The workflow varies the pressure for Hf (P6/mmm). It stops when the calculated shortest interatomic distance is within 0.001 Å of 2.837 Å. All runs use PBEsol in the unnamed plane-wave code. The available settings are limited to -2, -1, 0, 0.3, 0.7, 1.5, 3, 5, 7.5 and 10 GPa.

The first run is at −1 GPa. It gives 2.849 Å. The current value is too high. It is known that pressure usually brings the atoms closer together. The search therefore moves to 0.7 GPa, which gives 2.834 Å.

Fitting a straight line to the last two runs gives an estimate of 0.36 GPa. The run is made at 0.3 GPa, the nearest available setting. The result is 2.837 Å. This value lies within the tolerance. The search is complete after three runs.